The aim was to find the biaxial strain in the (001) plane for which the volume per atom of Li2TeO3 (C2/c) equals 12.952 Å³ to within 0.030 Å³. To this end, PBE+D3(BJ) calculations were run with VASP. No runs can be carried out except at -3.6, -2.4, -1.2 and 0 %.

The first run, at -1.2 %, gave 12.729 Å³.

A value that is too low has been obtained up to this point. Since stretching a crystal usually gives it more volume, the setting 0 % is selected next, and the result is 12.937 Å³. The search was concluded at 0 %, where 12.937 Å³ meets the target of 12.952 Å³. Altogether, two runs were needed.